**Matching a target density of states near the Fermi level among films that contain cobalt**

Among 17 films that contain cobalt, a crystal with a density of states near the Fermi level of 0.80 states/eV per atom, within 0.03 states/eV per atom, was sought. Candidates were calculated one after another with PBEsol in GPAW.

The mean nearest-neighbour distance of each candidate was known from earlier calculations and is listed in the table below.

\begin{tabular}{lrrr}
\hline
candidate & crystal structure & film & mean nearest-neighbour distance (Å) \\
\hline
VAlFeCo(110) & F-43m & 8.0 Å & 2.358 \\
CoNi2Si6(001) & Immm & 22.7 Å & 2.302 \\
Co4PdIr(110) & – & 7 Å, Ir at the surface & 2.418 \\
V2MnCo(110) & P4/mmm & 8.1 Å & 2.381 \\
CoB(001) & Pnma & 7.8 Å & 1.908 \\
Al2CoCu3(11-20) & R-3m & 5.8 Å & 2.334 \\
CoNiW2(110) & Pmmm & 8.6 Å & 2.531 \\
ScCo2Si2(100) & I4/mmm & 5.6 Å & 2.328 \\
CoCuSi4(11-20) & R-3m & 7.7 Å & 2.308 \\
Co4AsP3(001) & – & 11 Å, As at the surface & 2.193 \\
Fe2CoNi(110) & P4/mmm & 4.1 Å & 2.357 \\
Al3Co2(100) & C2/m & 3.7 Å & 2.356 \\
LiCoAs(001) & P4/nmm & 12.1 Å & 2.442 \\
GaCoAgSb(100) & Pmn2\_1 & 7.8 Å & 2.454 \\
FeCo4(100) & C2/m & 3.6 Å & 2.363 \\
TiAlCoCu(110) & P4mm & 6.0 Å & 2.433 \\
CoAg(110) & P4/nmm & 7.7 Å & 2.463 \\
\hline
\end{tabular}

Earlier results for films that contain cobalt had shown that those with a larger mean nearest-neighbour distance mostly had a higher density of states near the Fermi level. This guided the choice of candidates. CoB(001) was calculated first and gave 0.73 states/eV per atom. This was too low, so a crystal with a larger mean nearest-neighbour distance came next: Co4AsP3(001), with 2.193 Å. It gave 0.46 states/eV per atom. Against the rule of thumb, the result for Co4AsP3(001) lay further from the target than before. The mean nearest-neighbour distance thus did not account for everything, and the search proceeded. Since the value was below the target, the search moved to a larger mean nearest-neighbour distance with FeCo4(100), at 2.363 Å, which gave 1.12 states/eV per atom. A linear estimate through the last two results suggested a mean nearest-neighbour distance near 2.281 Å. The nearest remaining candidate, CoNi2Si6(001) at 2.302 Å, yielded 0.16 states/eV per atom. The linear estimate from the last two results pointed to a mean nearest-neighbour distance of about 2.343 Å, and Al2CoCu3(11-20), whose mean nearest-neighbour distance was 2.334 Å, came closest of the remaining crystals. It gave 0.74 states/eV per atom. A result that low called for a larger mean nearest-neighbour distance. The next candidate, VAlFeCo(110), with a mean nearest-neighbour distance of 2.358 Å, gave 0.81 states/eV per atom. This was the crystal that had been looked for, and the search ended.